The question is which of 15 crystals that contain arsenic has a maximum zone-centre phonon frequency without LO shift of 202 cm⁻¹, to within 20 cm⁻¹. The maximum zone-centre phonon frequency without LO shift is calculated for one candidate at a time with UPET at the PET-MAD-S 1.6 level.

Earlier calculations give the mean nearest-neighbour distance of each candidate, as listed in the table below.

| candidate | structure | mean nearest-neighbour distance (Å) |
|---|---|---|
| Al2GaIn3Sb3As3 | Cm | 2.611 |
| AlAs | zinc blende | 2.460 |
| AlGa3SbAs3 | Pmm2 | 2.482 |
| Al4GaAs2P3 | Imm2 | 2.388 |
| Ga2AsCl | Pmn2_1 | 2.423 |
| Ga6SbAs3N2 | P3m1 | 2.220 |
| Ge4As2IBr | Cm | 2.732 |
| Li4AsH | I4_1/a | 1.995 |
| BeGeAs2 | P3m1 | 2.319 |
| Al7As6P | R3 | 2.431 |
| Ag4AsCl | R-3m | 2.669 |
| In3SbAsP | P3m1 | 2.628 |
| LiBeAs | P6_3/mmc | 2.415 |
| Cu3AsSe3S | R3m | 2.317 |
| InAs | rock salt | 2.843 |

In earlier results for crystals that contain arsenic, the mean nearest-neighbour distances and maximum zone-centre phonon frequencies without LO shift have mostly moved in opposite directions, a larger mean nearest-neighbour distance usually meaning a lower maximum zone-centre phonon frequency without LO shift. The selection follows this pattern. The calculation for InAs, the first candidate, yields 105 cm⁻¹. The next candidate, Ge4As2IBr, has a smaller mean nearest-neighbour distance, namely 2.732 Å, since the last result was too low. Its value is 188 cm⁻¹. The target of 202 cm⁻¹ is matched to within the tolerance, and the search among the crystals stops here.